Which of the bismuth-doped crystals has the wanted maximum gap near the Fermi level

The target is a maximum gap near the Fermi level of 2.10 eV, within 0.07 eV. There are 11 bismuth-doped crystals to choose from. Candidates are calculated one by one, using r2SCAN in the unnamed plane-wave code.

Earlier calculations give the distance to the site's neighbours of each candidate. The table lists them.

| candidate | crystal structure | defect | mean distance to neighbours (Å) |
|---|---|---|---|
| AgCSN | C2/c | Bi-doped, cell of 32 atoms | 2.24 |
| Mg2ZnCdO4 | Pmm2 | Bi-doped, cell of 32 atoms | 2.40 |
| GaN | zinc blende | Bi-doped, cell of 54 atoms | 2.25 |
| ZnGa2O4 | spinel | Bi-doped, cell of 28 atoms | 2.20 |
| AuSbTe | C2/c | Bi-doped, cell of 36 atoms | 3.23 |
| SrSnB2O6 | R-3 | Bi-doped, cell of 40 atoms | 2.22 |
| Mg2Ge | antifluorite | Bi-doped, cell of 48 atoms | 2.91 |
| Ca3SiO | Imma | Bi-doped, cell of 40 atoms | 3.42 |
| TeSe5 | P1 | Bi-doped, cell of 30 atoms | 2.72 |
| Sc2S3 | Fddd | Bi-doped, cell of 40 atoms | 2.97 |
| ZnTe | wurtzite | Bi-doped, cell of 36 atoms | 3.05 |

The choice is guided by earlier results. In bismuth-doped crystals, the distance to the site's neighbours and the maximum gap near the Fermi level mostly move in opposite directions. A larger distance to the site's neighbours points to a smaller maximum gap near the Fermi level.

The first calculation is for Bi-doped TeSe5. It gives a maximum gap near the Fermi level of 0.71 eV.

This lies below the target. A smaller distance to the site's neighbours should help. Bi-doped ZnGa2O4 is taken next, with a distance to the site's neighbours of 2.20 Å. The result is 2.11 eV.

The search ends here. This crystal is the one sought.